Using the strain along [0001] under uniaxial stress to reach a given mean nearest-neighbour distance for AlIn6As3P4 (R3m)

For AlIn6As3P4 (R3m), which strain along [0001] under uniaxial stress gives a mean nearest-neighbour distance of 2.559 Å, to within 0.001 Å? Calculations with PET-OMat-S, run in UPET 0.3.1, will tell us. The runs are restricted to -0.5, 0, +0.5 and +1 %, and no other settings can be used.

At 0 %, the first calculation gives 2.562 Å. The current value is too high, and stretching a crystal usually moves its atoms apart. This points towards -0.5 %, where the result is 2.559 Å. This is within the tolerance, so the search stops here.